Our question: at what biaxial strain in the (001) plane does the strain normal to the plane of Al4N3F3 (C2) reach -1.2 %, within 0.1 %? We answer it with PET-OMAD-S+D3(BJ) calculations in UPET. The available settings are -2, -1, +1 and +2 %. No values in between can be computed here.

We begin with a run at +1 %. It returns -0.6 %. We are too high at the moment. Recall that a crystal that is stretched in a plane usually gets thinner across it. This points us to +2 %, which gives -1.2 %. This is close enough to the target of -1.2 %. We stop here.